Reaching a target transverse strain for ZrTi3N4 (C2/m) by varying the strain along [001] under uniaxial stress

We look for the strain along [001] under uniaxial stress that brings the transverse strain of ZrTi3N4 (C2/m) to −0.19 %, with a tolerance of 0.04 %. The calculations use PBE as implemented in VASP. Runs are only possible at the following settings: -1.5, -0.75, +0.75 and +1.5 %.

A first calculation at +1.5 % yields −0.37 %.

It is well established that a crystal that is stretched in one direction usually shrinks across it. With the current value too low, the sensible next choice is +0.75 %, and it yields −0.19 %. This meets the tolerance, and the search ends here, having taken two runs in total.